**Finding the biaxial strain in the (0001) plane that gives MgGeN2 (R-3m) a wanted band gap**

The task: find the biaxial strain in the (0001) plane at which MgGeN2 (R-3m) has a band gap of 2.205 eV, to within 0.020 eV. Each run is a vdW-DF-C09 calculation in SIESTA 5.4.2. The choice is limited to -2, -1, 0, +1 and +2 %, the only settings at which runs can be made.

The search begins at +1 %, which gives 1.988 eV. That is too low, and one run does not show which way to go, so we try -1 %. It gives 2.140 eV. From the last two runs, a linear estimate puts the target at about -1.9 %. At -2 %, the nearest available setting, the result is 2.208 eV. That is close enough to 2.205 eV, so we stop.